Using MEAM in LAMMPS 22 Jul 2025, we looked for the biaxial strain in the (0001) plane at which the volume per atom of Al3Pt2 (P-3m1) comes to 15.96 Å³, allowing a deviation of 0.06 Å³. Calculations are available only at -3, -1.5, 0, +1.5 and +3 %, so the answer is limited to these settings.

The first run, at 0 %, gives 16.23 Å³. Given that stretching a crystal usually gives it more volume, a value that is too high points toward −1.5 %, and the run there gave 15.93 Å³. This lies within the tolerance around the target of 15.96 Å³, so the search ends after two runs. By interpolation between the runs, 15.96 Å³ itself corresponds to about −1.35 %.